I want the pressure at which La2CoPdSi4 (Amm2) has a lattice parameter b of 3.9154 Å, to within 0.0050 Å. To find it, I run PBEsol calculations in CP2K. Runs are only possible at 0, 4, 8 and 16 GPa.

Starting at 0 GPa, I get 3.9430 Å. So far the value is too high. From physics, pressure usually shortens the lattice parameters. I therefore continue with 4 GPa, and the result is 3.9129 Å.

That is close enough to the target of 3.9154 Å, and I stop. For exactly 3.9154 Å, interpolation between my runs gives about 3.67 GPa.